### Selection of a crystal from crystals of space group P-6m2 by its maximum zone-centre phonon frequency without LO shift

Using PET-MAD-S 1.6 in UPET, we compute the maximum zone-centre phonon frequency without LO shift of 13 crystals of space group P-6m2 one by one until a candidate reaches 168.9 cm⁻¹ within 20.0 cm⁻¹. For every candidate, the mean atomic mass is already known and appears in the table below.

```
candidate  mean atomic mass (u)
VWN2                      65.70
ScV2IN2                   50.29
NaSr2AsI2                 87.83
HfNb2WN4                  75.52
Ba2Ag2SeC                 96.90
TaNbP2                    83.95
Cu6SeC                    59.03
ZnAgSi                    67.11
Hf2NbVN4                  69.61
TiAl2Ag                   52.43
InAu2Sb                  157.63
Ta2Nb3C5                  70.07
HfNb2VN4                  58.91
```

The choice of candidates follows a trend seen in earlier results for crystals of space group P-6m2. In these, a higher mean atomic mass usually comes with a lower maximum zone-centre phonon frequency without LO shift.

TiAl2Ag comes first, with a calculated maximum zone-centre phonon frequency without LO shift of 331.4 cm⁻¹. The value exceeds the target. We therefore choose Ta2Nb3C5, whose mean atomic mass is higher at 70.07 u, and obtain 580.8 cm⁻¹. The rule of thumb fails for Ta2Nb3C5, whose result lies further from the target. The mean atomic mass alone thus does not determine the result, and we continue. Since the result is too high, the next candidate has a higher mean atomic mass. Ba2Ag2SeC (96.90 u) gives 198.8 cm⁻¹. The result lies above the target, which points to InAu2Sb with its higher mean atomic mass of 157.63 u. It yields 160.0 cm⁻¹. The value matches the target of 168.9 cm⁻¹ within the tolerance, so this crystal ends the search after four runs.